Calculations with PBEsol in VASP determine the biaxial strain in the (010) plane at which the volume per atom of Ti2Ni2SiGe (P2_1/m) comes to 13.018 Å³, within 0.010 Å³. The available settings are limited to -1, -0.5, 0, +0.5 and +1 %.

At 0 %, the first result is 13.158 Å³. It is known that stretching a crystal usually gives it more volume. The value so far being too high, -0.5 % was chosen next and gave 13.090 Å³. A linear estimate points to roughly -1.03 %, so the next run is at the nearest setting, -1 %. It gives 13.018 Å³. This meets the target of 13.018 Å³ within the tolerance, and the search stops after three runs.